We are looking for a crystal with a minimum direct gap of 2.6 eV, give or take 0.1 eV, among 8 crystals that contain tellurium. Each candidate is calculated in turn with PBE, using CP2K. The geometries used here come from an earlier relaxation with r2SCAN. Each candidate's mean atomic mass is already on hand and is given in the table below.

\begin{tabular}{lr}
\hline
candidate & mean atomic mass (u) \\
\hline
MgGe2TeO6 (Fm-3m) & 39.3 \\
WMo2TeO12 (P4) & 43.5 \\
K2TeOF4 (Cmcm) & 37.2 \\
K3NaTe2O6 (P-3) & 41.0 \\
Sc4TeSeO4 (Cmmm) & 45.0 \\
SiGeSnTe6 (Cc) & 109.4 \\
Sr2MgTeO6 (Fm-3m) & 42.3 \\
Zn5Te4Se (Imm2) & 91.6 \\
\hline
\end{tabular}

For crystals that contain tellurium, earlier data show a smaller minimum direct gap mostly accompanying a higher mean atomic mass. That trend informs which candidate comes next. Starting with K3NaTe2O6: 3.8 eV. Too high. Moving to a higher mean atomic mass, we try Sc4TeSeO4 (45.0 u), which gives 1.0 eV. As the result is below the target, the next candidate should have a lower mean atomic mass. Sr2MgTeO6, at 42.3 u, comes out at 2.5 eV. This crystal meets the target of 2.6 eV, so no further candidates need checking.